For LaAl2BiO6 (I-42m), the biaxial strain in the (001) plane is sought at which the volume per atom comes to 11.246 Å³ (within 0.020 Å³). Calculations with PBE in Quantum ESPRESSO were used for this. Apart from 0, +1.2, +2.4 and +3.6 %, no settings are accessible to the runs.

The first run, at 0 %, gives 11.085 Å³.

The value so far is too low. Since stretching a crystal usually gives it more volume, the next run uses +2.4 %, which gives 11.402 Å³.

From a straight line through the two most recent results, the target should be met near +1.2 %. The run was made at +1.2 %, the nearest possible setting, giving 11.241 Å³.

The target of 11.246 Å³ is thus met within tolerance, and the search stops here.